## Selecting among crystals of space group Pmmn a crystal with a prescribed minimum direct gap

Among 11 crystals of space group Pmmn, one is sought whose minimum direct gap equals 0.8 eV within 0.1 eV. The candidates are calculated one after the other with PBEsol in Quantum ESPRESSO. The values of volume per atom from earlier calculations are collected in the following table.

```
candidate  volume per atom (Å³)
Ta2S5                      26.3
CaZnO2                     11.5
Ta2Se5                     30.9
HfGeO4                     10.4
MgZnO2                      9.5
Nb2O5                      13.9
ZrHfO4                     11.0
MgPbS2                     21.7
Li5AlO4                     9.3
CaMgO2                     11.5
ScInN2                     11.8
```

The choice is guided by earlier results for crystals of space group Pmmn: where the volume per atom is larger, the minimum direct gap mostly takes a smaller value.

1. For MgZnO2, the first candidate, the calculation gives 2.9 eV.
2. To lower the result, the search moves to a larger volume per atom: MgPbS2, with 21.7 Å³, gives 1.4 eV.
3. The last two results suggest, by a linear estimate, a volume per atom of about 26.6 Å³. Ta2S5 is closest among those left, at 26.3 Å³. It yields 1.0 eV.
4. A straight line through the last two results puts the target at a volume per atom of about 28.6 Å³. Of the crystals left, Ta2Se5 comes nearest, with 30.9 Å³. It gives 0.8 eV.

This lies within the tolerance, and the crystal is accordingly the one sought.